Target: a band gap of 2.12 eV (tolerance 0.01 eV) for Ca2IN (R-3m), adjusted through the strain along [11-20] under uniaxial stress. Method: PBEsol, Quantum ESPRESSO 7.5. Calculations are available only at -3, -2, -1 and 0 %.

A first run was made at 0 %. It gives 2.17 eV. A value that is too high at the very end of the range leaves only the settings on one side to be tried, and the search accordingly moved to -2 %, where the result was 2.05 eV.

The last two results, connected by a straight line, meet the target at about -0.8 %. At -1 %, the closest available setting, the result is 2.12 eV. This value lies within the tolerance of the target, and the search stops here.